Our question is simple to state: what pressure brings the mean nearest-neighbour distance of Hf3TiO8 (P-4m2) to 2.016 Å, to within 0.001 Å? Calculations with PET-OMat-S in UPET will tell us. Runs are available at 0, 4, 8, 12 and 16 GPa and at no other settings.

To begin, we try 16 GPa. The result is 2.012 Å.
Our current value is too low. Because pressure usually brings the atoms closer together, the next run uses 12 GPa, and the result is 2.014 Å.
Drawing a straight line through the last two results, we expect the target near 8.0 GPa. We run at 8 GPa, the closest setting we can use, and get 2.016 Å.
We are now close enough to the target of 2.016 Å, and the search is complete after three runs.